## Finding the biaxial strain in the (0001) plane at which ZrTa4C5 (R-3m) reaches a target strain normal to the plane

The target for ZrTa4C5 (R-3m) is a strain normal to the plane of 1.1 %, within 0.2 %. The setting to find is the biaxial strain in the (0001) plane, and PBEsol calculations in Quantum ESPRESSO 7.5 are used for it. The choice is limited to -3, -1.5, +1.5 and +3 %. Settings in between can't be run.

We start at -3 % and get 2.3 %.

So far the result is too high. We know that a crystal that is stretched in a plane usually gets thinner across it. That points to +1.5 %, which gives -1.1 %.

A linear estimate from the last two points puts the target near -1.4 %. We run the closest available setting, -1.5 %, and get 1.1 %.

That is within the tolerance, so the search stops here.